CsCl (rock salt): the biaxial strain in the (001) plane required for a given minimum direct gap

It was to be found at which biaxial strain in the (001) plane the minimum direct gap of CsCl (rock salt) comes to 4.964 eV, within 0.010 eV. For this, calculations were run with PBEsol in Quantum ESPRESSO. The answer has to be looked for among -2, -1, 0, +1 and +2 %, since runs are possible at these settings only.

The first run, at -2 %, gave 5.034 eV. Since the first run already used an extreme setting and its value came out too high, the search could only continue in one direction. The next run was made at -1 %, which gave 4.998 eV. From a straight line through the last two runs, the target is expected at about -0.1 %. The closest available setting is 0 %, and it gave 4.960 eV. With this result the target of 4.964 eV is reached within the tolerance, and the search was ended after three runs.

For reference, the runs are collected in the table below, in order of execution.

| strain (%) | minimum direct gap (eV) |
|---|---|
| -2 | 5.034 |
| -1 | 4.998 |
| 0 | 4.960 |